Which of 13 crystals of space group Amm2 that contain chlorine has a band gap of 0.5 eV, within 0.1 eV? The band gap is calculated for one candidate at a time with rev-vdW-DF2 in VASP. Each candidate's formation energy is already available from earlier calculations, as shown here.

| candidate | formation energy (eV/atom) |
|---|---|
| Cr2I3Cl3 | -0.9377 |
| In2BrCl | -0.9168 |
| K2ICl | -1.8461 |
| KInBrCl | -1.4464 |
| Co2Br5Cl | -0.6432 |
| Co2I3Cl3 | -0.5987 |
| ZnNiN2Cl2 | 0.1770 |
| Cu2ICl | -0.1894 |
| Ag2ICl | -0.4024 |
| In2ICl | -0.8094 |
| NaInBrCl | -1.3282 |
| InAgBrCl | -0.6706 |
| Ru2I3Cl3 | -0.5359 |

In earlier results on crystals of space group Amm2 that contain chlorine, the band gap was mostly smaller for those with a higher formation energy. This trend guides the choice. Co2Br5Cl is calculated first and gives 0.7 eV. The result lies above the target. A crystal with a higher formation energy comes next, Ru2I3Cl3 (-0.5359 eV/atom), and gives 0.0 eV. This is too low, so the next candidate has a lower formation energy: Co2I3Cl3, at -0.5987 eV/atom. It gives 0.5 eV. With this result, the crystal fits the target of 0.5 eV, and no further candidates are needed. The search took three runs.